Calculations with HSE06@PBE in GPAW show at which biaxial strain in the (0001) plane the band gap of ZnSiN2 (R3m) comes to 2.19 eV, within 0.01 eV. These calculations start from structures relaxed beforehand with PBE. The available settings are -3, -2, -1 and 0 %. No others can be used.

A first run at -3 % gives 2.22 eV. The search started from an extreme setting. That run gave a value that was too high. All remaining settings therefore lie on one side. The next choice was -1 %, which gave 2.13 eV. A linear estimate from the last two runs points to about -2.3 %. We run the closest setting, -2 %, and get 2.19 eV. This meets the target of 2.19 eV within the tolerance. The search ends after three runs.